Adjusting the biaxial strain in the (001) plane to bring Mo2SeS3 (P2_1/m) to a target volume per atom

Mo2SeS3 (P2_1/m): which biaxial strain in the (001) plane gives a volume per atom of 18.754 Å³, to within 0.070 Å³? Calculations with PET-OMat-S+D3(BJ) in UPET should answer this. Possible settings for the runs: -2.4, -1.2, 0, +1.2 and +2.4 % only.

Began at 0 % and got 18.073 Å³.

As the value is too low and stretching a crystal usually gives it more volume, the search moves to +2.4 %. This gives 18.732 Å³.

This is close enough to 18.754 Å³, so the search ends here, after two runs.